At what biaxial strain in the (110) plane does the mean nearest-neighbour distance of GaAlP2 (P-4m2) reach 2.3763 Å, to within 0.0020 Å? We answer this with calculations using r2SCAN in VASP. We are restricted to the settings 0, +1.2, +2.4 and +3.6 %, since runs are possible at these and at no others.

At 0 % the calculation gives 2.3651 Å. It is known that stretching a crystal usually moves its atoms apart. With the present result too low, that points us towards +1.2 %, and the calculation there gives 2.3753 Å. This is within the tolerance, so the search stops here.